Locating a crystal with a chosen ionisation energy among films that contain lead

The question here is which of 12 films that contain lead has an ionisation energy of 4.18 eV to within 0.06 eV. We calculate the ionisation energy candidate by candidate with PBE, using the unnamed plane-wave code.

Each candidate's band gap is already available from earlier calculations, and we list these values here.

| candidate | crystal structure | film | band gap (eV) |
|---|---|---|---|
| K2SiPbTe4(010) | C2/m | 4.2 Å | 1.68 |
| Pb3Se2S(001) | Immm | 13.0 Å | 0.98 |
| Sn4PbTe4Se(110) | I4mm | 12.8 Å | 0.52 |
| SnPb4S5(100) | I4/mmm | 8.5 Å | 1.21 |
| YTaPb2O6(010) | Amm2 | 9.3 Å | 2.52 |
| Pb5Se3S2(110) | C2/m | 4.1 Å | 0.77 |
| SiGe2Pb(100) | Pmn2_1 | 8.4 Å | 0.20 |
| Pb7SeS6(110) | C2/m | 8.3 Å | 1.22 |
| GePb4C3(11-20) | P3m1 | 3.9 Å | 0.66 |
| Sr3Hg2PbCl12(11-20) | – | 8 Å, Hg at the surface | 2.32 |
| SnPbSe2(11-20) | R-3m | 4.3 Å | 1.30 |
| Sr3Ca2PbCl12(11-20) | – | 8 Å, Ca at the surface | 3.97 |

Earlier results for films that contain lead show that those with a larger band gap mostly have a higher ionisation energy, and we use this to guide the choice among them.

First in line is Sr3Hg2PbCl12(11-20). Its ionisation energy is 6.42 eV. To bring the result down, we pick a crystal with a smaller band gap, namely Sn4PbTe4Se(110) (0.52 eV), and obtain 4.22 eV. This is close enough to 4.18 eV to satisfy the tolerance, and we take this crystal as the result.